The question was at which share of Si replaced by Ru Si2N2O (Cmc2_1) would have a lattice parameter a of 9.11 Å, to within 0.02 Å. Calculations with HSE06 in the unnamed code were used to answer it. Because runs were possible at 0, 6.25, 12.5 and 25 % only, the search was restricted to this set of settings.

A first run was made at 6.25 %. It gave 8.99 Å.

The value was below the target. Since one run could not show the direction, a second run was made at 12.5 %, which gave 9.10 Å. The result was within the tolerance, and the search ended here after two runs.